This search asks at which biaxial strain in the (100) plane the volume per atom of MgZn4O5 (Cm) reaches 11.66 Å³, within 0.02 Å³. Rigid-ion Morse calculations in LAMMPS 22 Jul 2025 answer it. A run is possible at -2, -1, 0, +1 and +2 %, and at no setting in between or beyond.

We start at 0 % and obtain 11.75 Å³. So far the result is too high. Because stretching a crystal usually gives it more volume, the next run uses −1 % and obtains 11.65 Å³. The result is close enough to the target, and no further run is needed.